**Screening of crystals that contain scandium by effective electron mass**

Which of 14 crystals that contain scandium has an effective electron mass of 0.428 mₑ, within 0.080 mₑ? The effective electron mass is calculated with PBE in CP2K 2026.2, one candidate at a time.

Values of the minimum direct gap for all candidates were available from earlier calculations and are collected below.

```
candidate,minimum direct gap (eV)
ScGaN2 (C2/m),1.5
LuSc2Al3O9 (Cmmm),2.0
Sc2HfPbO6 (P4/mmm),0.9
Sc2ZrGeO7 (Cmc2_1),1.8
YScSi2O7 (C2),4.9
ScGa3O6 (Cm),2.4
ScAlGa2N4 (P3m1),2.3
LaYSc2O6 (R32),3.9
ScZnInO4 (R3m),1.7
YSc2GaN4 (I4/mmm),0.5
LaScAlBiO6 (R3),2.8
Lu2ScAlO6 (P-6m2),2.8
Sc3GaO6 (R3),4.3
LuYSc2O6 (P4/mmm),2.5
```

The choice is guided by earlier results for crystals that contain scandium, in which a larger minimum direct gap mostly coincides with a larger effective electron mass.

The first candidate is YScSi2O7, with an effective electron mass of 2.132 mₑ. Being above the target, this calls for a smaller minimum direct gap. LuSc2Al3O9, at 2.0 eV, gives 0.732 mₑ. Joining the last two results by a straight line gives about 1.4 eV as the minimum direct gap for the target. ScGaN2, with 1.5 eV, is nearest among those left and gives 0.420 mₑ. This crystal meets the target of 0.428 mₑ within the tolerance, and the search stops.